The aim is the biaxial strain in the (100) plane giving SiGeN2O (Cm) an effective hole mass of 1.796 mₑ, within 0.007 mₑ, found by PBEsol calculations in VASP. Values exist only at -2.25, -1.5, -0.75 and 0 %, with no intermediate settings.

The search starts at -2.25 %, with 1.857 mₑ.

Since the result at the extreme setting was already too high, the search continues on the one remaining side with -1.5 %, which gives 1.817 mₑ.

The last step went the right way but not far enough, so -0.75 % is next, giving 1.782 mₑ.

The target of 1.796 mₑ lies between the results for the adjacent settings -1.5 % and -0.75 %, neither of which is within the tolerance. The search therefore ends without a match. The nearest result, 1.782 mₑ, belongs to -0.75 %, and linear interpolation places the target at about -1.05 %.

The runs are tabulated below in order of execution.

```
strain (%)  hole mass (mₑ)
-2.25                1.857
-1.5                 1.817
-0.75                1.782
```